In this example we had 11 crystals that contain sodium and wanted to find one with a mean nearest-neighbour distance of 1.4164 Å, within 0.0600 Å. We calculated the mean nearest-neighbour distance with CHGNet 0.3.0+D3(BJ) in the chgnet package, one candidate at a time.

We already had the mean atomic mass of all candidates, as shown in the table below.

| candidate | structure | mean atomic mass (u) |
|---|---|---|
| Cs2NaYCl6 | Fm-3m | 59.0 |
| Cs2NaInCl6 | Fm-3m | 61.6 |
| NaCl | rock salt | 29.2 |
| RbNaF2 | R-3m | 36.6 |
| NaBr | rock salt | 51.4 |
| NaBF4 | Cmcm | 18.3 |
| NaLiIn4Ag2S8 | C2 | 60.1 |
| NaBH4 | P4_2/nmc | 6.3 |
| NaNO3 | R-3c | 17.0 |
| KNaF2 | R-3m | 25.0 |
| CsNaF2 | R-3m | 48.5 |

We used a trend seen in earlier results for crystals that contain sodium: those with a higher mean atomic mass mostly had a larger mean nearest-neighbour distance. This guided which candidate we picked.

1. The first candidate was NaNO3, and its mean nearest-neighbour distance came out as 1.4927 Å.
2. Too high. We moved to a crystal with a lower mean atomic mass and chose NaBH4, at 6.3 u. Its result was 1.4152 Å.

That was close enough, and we had found the crystal we were after.